# Finding the biaxial strain in the (001) plane that gives Cd2HgS3 (I-4m2) a target maximum zone-centre phonon frequency without LO shift

The aim of this search is to find the biaxial strain in the (001) plane at which the maximum zone-centre phonon frequency without LO shift of Cd2HgS3 (I-4m2) reaches 374.77 cm⁻¹, within 0.50 cm⁻¹. The question is answered with Stillinger-Weber calculations in LAMMPS 22 Jul 2025. Only the settings -2, -1, 0, +1 and +2 % are available for the runs.

At 0 %, the first run gives a value of 376.09 cm⁻¹. Because the result is too high and a single run cannot reveal the direction to take, a further calculation follows at -1 %. It gives 378.47 cm⁻¹. A straight line through the last two results reaches the target at about +0.6 %. The nearest available setting is +1 %, which gives 374.93 cm⁻¹. The result of 374.93 cm⁻¹ at +1 % is within the tolerance, and +1 % is taken as the answer. In all, three runs were needed.

The runs discussed so far are summarised in the table below, which keeps the order in which they were performed.

| strain (%) | max. phonon at Γ, no LO shift (cm⁻¹) |
|---|---|
| 0 | 376.09 |
| -1 | 378.47 |
| 1 | 374.93 |